**Ti5Si3Ge2 (P2/m): reaching a target lattice parameter c by varying the pressure**

The question here is at which pressure the lattice parameter c of Ti5Si3Ge2 (P2/m) comes to 8.0899 Å, to within 0.0030 Å. Calculations with PBEsol in Quantum ESPRESSO 7.5 are used to find it. Keep in mind that runs are possible at 0, 1.5, 3 and 4.5 GPa and at no other settings.

We begin at 4.5 GPa, which gives 8.0242 Å. The result is too low. Physics helps with the next choice here: pressure usually shortens the lattice parameters. Following this, we move to 3 GPa, which gives 8.0460 Å. A linear estimate from the last two runs points to about 0.0 GPa. The nearest setting we can use is 0 GPa, and it gives 8.0914 Å. Since this falls within the tolerance, the search ends after three runs.